Target: a formation energy of -2.3378 eV/atom, within 0.0900 eV/atom. Candidates: 11 crystals that contain yttrium. I calculate them one by one with PBE, in GPAW 26.7.0.

I already have the mean atomic mass for each candidate. It is listed here:

| candidate | structure | mean atomic mass (u) |
|---|---|---|
| YTaS2 | R-3m | 83.49 |
| Y3ScHg4 | Im-3m | 139.25 |
| Y3Ag2 | P4/mbm | 96.49 |
| Y2MnCoO6 | P-6m2 | 38.77 |
| Y3ZnTlAs3P | R3m | 88.02 |
| YScInN3 | I4mm | 48.45 |
| LaYCu2O4 | C2/m | 52.36 |
| LaYS3 | P3m1 | 64.80 |
| CaY2Se4 | spinel | 76.25 |
| LuYP2O8 | I-4m2 | 37.82 |
| CsYTi2O6 | P4/mmm | 41.35 |

I rely on a trend seen in earlier results for crystals that contain yttrium: a higher mean atomic mass usually means a higher formation energy.

CsYTi2O6 comes first. It gives -2.8128 eV/atom. Below target. The next choice is LaYCu2O4, with a higher mean atomic mass of 52.36 u, giving -2.3270 eV/atom. This crystal fits, which ends the search.